This workflow looks for the biaxial strain in the (001) plane that brings the minimum direct gap of RbAgO (I4/mmm) to 1.93 eV, with a tolerance of 0.01 eV. The calculations use r2SCAN in GPAW 26.7.0. No run can be made at settings other than -1.5, -1, -0.5 and 0 %.

At 0 %, the first calculation gives 1.87 eV. With the first run at the edge of the available settings already too low, the search can only continue in one direction. It proceeds to -0.5 %, where the result is 1.90 eV.

A straight line through the last two runs reaches the target at about -1.00 %. The nearest available setting is -1 %, which gives 1.93 eV. This meets the target: at -1 %, the result is 1.93 eV. In total, three runs were needed.